Matching a required lattice parameter a within crystals with the cubic perovskite structure

Which of 13 crystals with the cubic perovskite structure has a lattice parameter a of 6.44 Å, within 0.10 Å? We calculate the lattice parameter a one candidate at a time with PBE in ABINIT. The mean atomic mass of each candidate is already known and listed below.

```
candidate,mean atomic mass (u)
TiGeO3,33.7
SnPbO3,74.8
RbPbI3,134.7
GeSnO3,47.9
CsBaI3,130.2
BiFeO3,62.6
CsPbCl3,89.3
SrSnO3,50.9
AlBiO3,56.8
CsHgF3,78.1
BaTaO3,73.3
LiTaO3,47.2
CsGeI3,117.2
```

The choice of the next candidate follows a trend seen in earlier results for crystals with the cubic perovskite structure: a higher mean atomic mass mostly accompanies a larger lattice parameter a. For BiFeO3, the first candidate, the lattice parameter a comes out as 3.87 Å. This is too low, so a crystal with a higher mean atomic mass follows: RbPbI3, with 134.7 u. It gives 6.39 Å. This is the crystal sought, and the search ends after two runs.